Among 10 crystals of space group Amm2, we search for one with a maximum zone-centre phonon frequency without LO shift of 205.13 cm⁻¹ within 20.00 cm⁻¹, calculating each candidate separately with SevenNet-l3i5 in SevenNet. We start from the mean atomic mass, which is known for all candidates:

```
candidate    mean atomic mass (u)
Zr2HfSiN2                      70
TaAlPb2O6                      72
Ga4Bi3As                      123
HfTiSi4                        56
Ba2TiPbO6                      63
KLaZr2O6                       46
BaTiSe3                        84
CaTi2PbTeO5                    55
Ba2SrTi3O9                     43
BaCaNb2O6                      46
```

Earlier results for crystals of space group Amm2 show that those with a higher mean atomic mass mostly have a lower maximum zone-centre phonon frequency without LO shift. This guides the choice of the next candidate. A first calculation on Ba2SrTi3O9 returns 747.75 cm⁻¹. To bring the value down, Ga4Bi3As is calculated (mean atomic mass 123 u, higher): 195.04 cm⁻¹. Since this crystal meets the target, the search is complete after two runs.